## Search over biaxial strain in the (010) plane for a prescribed band gap of AlInO3 (Imma)

We sought the biaxial strain in the (010) plane at which the band gap of AlInO3 (Imma) reaches 1.51 eV, within 0.02 eV, using PBE calculations in GPAW 26.7.0. Runs are available at -2, -1, 0, +1 and +2 % and at no other settings.

A calculation at -1 % gives a value of 1.82 eV. As the result lies above the target and one point alone does not show which way to proceed, we tried -2 % next, obtaining 1.90 eV.

A straight line through the last two runs reaches the target at about +2.9 %. The nearest available setting is +2 %, which gives 1.51 eV. This meets the target within the tolerance, and the search is therefore complete.

The following table gives every run mentioned above, in the sequence in which the runs were carried out.

\begin{tabular}{lr}
\hline
strain (\%) & band gap (eV) \\
\hline
-1 & 1.82 \\
-2 & 1.90 \\
2 & 1.51 \\
\hline
\end{tabular}